We seek the pressure at which Rh (fcc) has a density of states near the Fermi level of 1.220 states/eV per atom, to within 0.004 states/eV per atom. The answer comes from LDA calculations run in VASP. The accessible settings are limited to 0, 5, 10 and 15 GPa.

A first run at 10 GPa gives 1.156 states/eV per atom. The value so far falls short of the target. To find the direction, a second run is made at 5 GPa, which gives 1.186 states/eV per atom.

Fitting a straight line through the last two runs suggests about -0.7 GPa. At 0 GPa, the nearest available setting, the value is 1.218 states/eV per atom. The target of 1.220 states/eV per atom is thus met within the tolerance. The search ends after three runs.